**Band gap as a selection criterion for crystals of space group Pm**

From a set of 9 crystals of space group Pm, a crystal with a band gap of 4.31 eV is sought, with a tolerance of 0.10 eV. The band gap is computed for one candidate at a time using HSE06 in VASP. All calculations were performed on structures that had been relaxed beforehand with PBE.

The known values of mean atomic mass for the candidates are given below.

| candidate | mean atomic mass (u) |
|---|---|
| TiSi2SnO8 | 29.2 |
| Li2Sb2Se3S | 65.8 |
| AlInSbAs | 84.6 |
| Al4AsP3 | 34.5 |
| TaV2PO10 | 33.8 |
| ScAl2GaN4 | 28.1 |
| Zn6Al3GaO12 | 33.4 |
| ZrTi2Pb3O9 | 63.5 |
| CsK3Ag2BiSb | 99.6 |

For crystals of space group Pm, previous results indicate that the band gap is mostly smaller where the mean atomic mass is higher. The next candidate is chosen on this basis.

For Zn6Al3GaO12, the first crystal considered, the calculation gives 3.17 eV. As the result is too low, a candidate with a lower mean atomic mass is taken next. For ScAl2GaN4 (28.1 u), the calculation gives 4.36 eV. This crystal meets the criterion, and no further candidates need to be examined.